Which of 14 crystals of 5 elements has a minimum optical phonon frequency of 78 cm⁻¹, within 4 cm⁻¹? To find out, we calculate the minimum optical phonon frequency of one candidate after another with PET-OMat-S in UPET 0.3.1. The following table lists the bulk modulus of each candidate, taken from earlier calculations.

```
candidate       structure  bulk modulus (GPa)
Zn4Si2GeSnN8           P1              163.36
YSc2AlIn2N6            Cm              125.52
Hf2TaNbCN3           P4mm              267.48
Al5In3Bi2Sb4P2         Cm               45.49
Mg2Cd2TeSeS2         Amm2               44.68
CdCuAgSiSe4           I-4               54.21
Ni2PbAs2H2O10        C2/m               76.66
Mg4HfSi2SnN8           P1              140.41
Mg2BeCd2HgSe6          Pm               47.01
MnAl5Co2PtIr           Pm              173.57
Cr2PbAs2H2O10        C2/m               82.90
NaGaHg2Se3S            Cm               36.58
Ag2HgSiTeSe3           Cm               41.69
ZnCuAgSiTe4           I-4               46.03
```

In earlier results for crystals of 5 elements, crystals with a higher bulk modulus were mostly found to have a higher minimum optical phonon frequency. This is taken into account when selecting the next candidate.

1. The search begins with Cr2PbAs2H2O10. Its calculated minimum optical phonon frequency is 51 cm⁻¹.
2. The result lies below the target. We therefore move to a higher bulk modulus and calculate Mg4HfSi2SnN8 (140.41 GPa), which yields 118 cm⁻¹.
3. From a linear estimate through the last two results, the target lies near a bulk modulus of 106.08 GPa. The closest remaining candidate is YSc2AlIn2N6, at 125.52 GPa, which gives 76 cm⁻¹.

This is the crystal that was looked for, so the search ends here.